Among 9 crystals of space group Cm, we seek one whose Young's modulus is 192.8 GPa, to within 3.0 GPa. Runs in MACE with MACE-MPA-0+D3(BJ) give the Young's modulus candidate by candidate.

From earlier calculations, the candidates have the following mean nearest-neighbour distances:

```
candidate       mean nearest-neighbour distance (Å)
AlGa3In2Sb2As4                                 2.52
Sn4Se5S3                                       2.64
Al6Sb2As3P                                     2.44
Ga3Te2Se                                       2.51
HgCdSe2                                        2.66
TaNbAl2O8                                      1.88
Hf2Sn2Se7S                                     2.65
Sc2HfSiO7                                      1.83
Bi3Sb3Te6Se2S                                  3.00
```

In crystals of space group Cm, a larger mean nearest-neighbour distance usually comes with a lower Young's modulus, according to earlier results. The search relies on this.

1. The search begins with Hf2Sn2Se7S, whose Young's modulus is 42.3 GPa.
2. The value is too low. Next comes TaNbAl2O8, with a smaller mean nearest-neighbour distance of 1.88 Å, and it gives 193.3 GPa.

The result matches the target of 192.8 GPa within the tolerance. This is the crystal the search looks for.